Our target is an ionisation energy of 5.097 eV, within 0.080 eV, among 8 films with (11-20) faces. The ionisation energy is calculated one crystal at a time with PBE+D3(BJ) in GPAW. The structures used here had already been relaxed with LDA.

For reference, these are the band gaps of the candidates from earlier calculations.

```
candidate        crystal structure             film  band gap (eV)
ZnCdSe2(11-20)                 R3m            8.1 Å          1.690
SrAgAs(11-20)             P6_3/mmc            8.9 Å          0.284
SiGeSn2(11-20)                 R3m  4.2 Å, H-capped          1.847
AlInAsP(11-20)                 R3m            8.1 Å          1.296
GaAlP2(11-20)                 P3m1            3.8 Å          2.098
GaInBiAs(11-20)               P3m1            8.7 Å          0.783
GaInAsP(11-20)                 R3m            8.1 Å          1.208
RbLiO(11-20)              P6_3/mmc            3.4 Å          0.724
```

Among films with (11-20) faces, a larger band gap mostly goes with a higher ionisation energy, according to earlier results. That helps us pick the next candidate.

1. We begin with AlInAsP(11-20), which gives 5.344 eV.
2. That is too high, so next we take a crystal with a smaller band gap: GaInBiAs(11-20), whose band gap is 0.783 eV. It gives 4.555 eV.
3. By a linear estimate, the target should sit at a band gap near 1.135 eV. So we try GaInAsP(11-20), whose band gap of 1.208 eV is closest, and obtain 5.101 eV.

So this is the crystal we wanted, and the search ends here.